At what biaxial strain in the (0001) plane is the band gap of Ga4SeS3 (P3m1) 1.04 eV, to within 0.04 eV? We find out with PBE+D3(BJ) calculations in VASP. Runs are possible only at 0, +1.2, +2.4 and +3.6 %.

Starting at +3.6 %, the calculation returns 0.55 eV.

The first run sits at an end of the available range, and its value is too low. This leaves settings on one side only. The next run uses +1.2 % and gives 1.05 eV. This lies within the tolerance, so the search ends after two runs.